Candidates are calculated one after another until one has an elastic constant C11 of 457.91 GPa, within 20.00 GPa. The pool holds 8 crystals that contain hafnium. The method is PET-OMAD-S in UPET 0.3.1. The formation energy of every candidate is known from earlier calculations. It is listed below.

| candidate | structure | formation energy (eV/atom) |
|---|---|---|
| HfTaN | P4/nmm | -0.9053 |
| HfTa3CN3 | Pm-3m | -1.2133 |
| HfCdAu2Sn2 | R3m | -0.2837 |
| Hf4CN3 | Pm-3m | -1.7562 |
| HfNb2CN2 | P3m1 | -1.2149 |
| Hf3Sn3N8 | P-6 | -0.6757 |
| Hf3Ge | Pm-3n | -0.2974 |
| HfTa2Nb2N5 | I4/mmm | -1.3183 |

This search draws on earlier results for crystals that contain hafnium. In those, the elastic constant C11 was mostly lower when the formation energy was higher. The next candidate is chosen accordingly.

First, HfTa2Nb2N5 is calculated. It gives 488.24 GPa.

The target is lower. Hence HfNb2CN2 is tried, whose formation energy is higher at -1.2149 eV/atom. Its value is 446.57 GPa.

With 446.57 GPa, HfNb2CN2 lies within the tolerance. The search is complete after two runs.